We are given 9 films that contain gallium and wish to find one whose band gap lies within 0.060 eV of 1.883 eV. The band gap is computed for a single candidate at a time, with PBEsol in VASP. The following table lists the mean nearest-neighbour distance of the candidates, as found in earlier calculations.

```
candidate          crystal structure                     film  mean nearest-neighbour distance (Å)
AlGa3As2P2(11-20)                R3m                    7.9 Å                                 2.37
Ga5Bi2Sb3(100)                     –  14 Å, Bi at the surface                                 2.82
Ga3SbAsP(11-20)                 P3m1                    6.1 Å                                 2.43
LiGa3(111)                Cu3Au type                    9.3 Å                                 2.79
Ga2SbP(11-20)                   P3m1                    4.1 Å                                 2.37
Ga3AsPN(010)                      Cm                    7.3 Å                                 2.07
ScGaN2(11-20)                   P3m1                    8.4 Å                                 1.94
Sc2GaN3(110)                  I4/mmm                    6.6 Å                                 2.12
Ga5Sb3As2(100)                     –  14 Å, As at the surface                                 2.67
```

For films that contain gallium, earlier results indicate that the band gap is mostly smaller where the mean nearest-neighbour distance is larger. We let this steer the search.

We begin with AlGa3As2P2(11-20), and its band gap is found to be 1.040 eV. Since the value is too low, we choose Ga3AsPN(010), with a smaller mean nearest-neighbour distance of 2.07 Å, and obtain 1.508 eV. The target has not been reached, and so the next choice is ScGaN2(11-20), with a smaller mean nearest-neighbour distance (1.94 Å). This gives 1.843 eV. This crystal is therefore the one we wanted, found after three runs.